Calculations with LDA in PySCF are used to locate the thickness of a film with (001) faces at which InI (Cmcm) has a band gap of 1.85 eV, within 0.01 eV. The geometries had been optimized with r2SCAN prior to the calculations reported here. Calculations are available only at 4.7, 7, 9.3 and 11.7 Å.

The first run, at 11.7 Å, gives 1.75 eV. A value that is too low at the extreme setting of the range leaves only one direction open. The search continued with 7 Å and obtained 1.85 eV. This satisfies the tolerance around the target 1.85 eV, and the search concludes after two runs.